A search over the pressure for a chosen lattice parameter a of TiCoSb (half-Heusler)

This search aims to find the pressure at which TiCoSb (half-Heusler) attains a lattice parameter a of 5.7918 Å, to within 0.0050 Å, using PET-OMAD-S calculations in UPET. Runs were possible at 0, 2, 4 and 8 GPa and at no other settings, which limits the question to these points.

Starting at 8 GPa, the calculation returns 5.7174 Å.

The value so far was too low. Because pressure usually shortens the lattice parameters, the next run used 4 GPa, which gave 5.7667 Å.

A straight line through the last two runs reaches the target at about 2.0 GPa. The nearest available setting is 2 GPa, which gives 5.7925 Å.

This meets the target of 5.7918 Å within the tolerance, and the search stops.